For Ge3SnSe4 (Pm), find the biaxial strain in the (001) plane that gives a density of 5.74 g/cm³, to within 0.03 g/cm³. You compute each setting with rev-vdW-DF2 in VASP. Only the settings -3, -1.5, 0, +1.5 and +3 % are available for runs.

The search begins at 0 %, which gives 5.52 g/cm³.

The current value is too low. From physics we know that stretching a crystal usually lowers its density, so -3 % is the sensible next choice. It yields 5.79 g/cm³.

The target lies between the results at -3 % and 0 %, so the next run uses -1.5 %, between the two. It gives 5.66 g/cm³.

None of the available settings works. The results for -3 % and -1.5 % enclose the target of 5.74 g/cm³, and both lie outside the tolerance. Of the two, -3 % comes closest with 5.79 g/cm³. A linear estimate places the target at about -2.4 %.